Crystals of space group P3m1: selection by isotopically pure lattice thermal conductivity at 300 K

Using PBEsol in VASP, the isotopically pure lattice thermal conductivity at 300 K is calculated for candidates from a set of 13 crystals of space group P3m1, one after another, until one reaches 55 W/(m K) within 2 W/(m K).

The following table summarizes the Debye temperature of the candidates, as obtained in earlier calculations.

| candidate | elastic Debye temperature (K) |
|---|---|
| InAlSb2 | 229.14 |
| MgZnCdS3 | 281.95 |
| AlBPN | 904.00 |
| Al4Sb3As | 293.37 |
| B2PN | 1233.51 |
| AlGaInSb3 | 230.67 |
| MgZn2S3 | 341.73 |
| MgBeCdS3 | 299.57 |
| MgHgSe2 | 171.63 |
| MgZn3Se4 | 258.71 |
| Al3Ga3Sb5As | 272.53 |
| MgZn2O3 | 438.41 |
| GaB2Sb3 | 327.52 |

For crystals of space group P3m1, earlier results show a general trend: where the Debye temperature is higher, the isotopically pure lattice thermal conductivity at 300 K is mostly higher. This trend guides the choice.

For the first candidate, InAlSb2, the calculated isotopically pure lattice thermal conductivity at 300 K is 12 W/(m K). Since the result is below the target, a crystal with a higher Debye temperature is chosen next. This is MgZn2S3, whose Debye temperature is 341.73 K, and its result is 17 W/(m K). A straight line through the last two results places the target at a Debye temperature of about 1197.41 K. Of the remaining candidates, B2PN comes nearest, with 1233.51 K, and it gives 56 W/(m K). Since this result is within the tolerance of the target value, the search among the candidates is complete.